PBEsol calculations in ABINIT locate the pressure that gives Na2Se (antifluorite) a density of 2.784 g/cm³, within 0.020 g/cm³. The setup permits calculations at 0, 0.5, 1 and 2 GPa and at no other settings.

A first calculation at 0 GPa returns 2.648 g/cm³. The current result is too low, and pressure raises the density. The search therefore tries 0.5 GPa next and obtains 2.700 g/cm³. From the last two runs, a linear estimate gives about 1.31 GPa. The closest setting is 1 GPa, and it gives 2.748 g/cm³. That moves toward the target but falls short, so we continue to 2 GPa and get 2.836 g/cm³. The available settings do not include one that hits the target. Settings 1 GPa and 2 GPa are adjacent and their results enclose 2.784 g/cm³, but both miss the tolerance. Setting 1 GPa gives the closer value, 2.748 g/cm³. A straight line through the two results crosses the target at about 1.41 GPa.

The runs described above appear below in chronological order.

| pressure (GPa) | density (g/cm³) |
|---|---|
| 0 | 2.648 |
| 0.5 | 2.700 |
| 1 | 2.748 |
| 2 | 2.836 |